At which biaxial strain in the (0001) plane does the mean nearest-neighbour distance of ScAlGaInO6 (R3) reach 1.9886 Å, within 0.0030 Å? Calculations with MACE-MPA-0 in MACE 0.3.16 answer this. We can run the calculation at -3, -1.5, 0, +1.5 and +3 % only.

Start at 0 %. The result is 1.9828 Å.

The current value is too low. Physics tells us that stretching a crystal usually moves its atoms apart. This points to +1.5 %, which gives 1.9972 Å.

Settings 0 % and +1.5 % are neighbours. The target 1.9886 Å lies between their results. Neither result is close enough. 0 % comes closest, with 1.9828 Å. On a straight line between the two, the target is reached at about +0.6 %.